### How to set the thickness of a film with (11-20) faces so that ZnAlPS (R3m) reaches a chosen minimum direct gap

At what thickness of a film with (11-20) faces does ZnAlPS (R3m) reach a minimum direct gap of 2.97 eV, to within 0.05 eV? Calculations with HSE06 in the unnamed code can settle this. The settings available are 5.7, 9.6, 13.4 and 17.2 Å. No other values can be run.

At 13.4 Å the result is 2.83 eV.

Too low, but a single run doesn't show the trend. A second run at 17.2 Å gives 2.96 eV.

That meets the target within the tolerance, and the search ends here.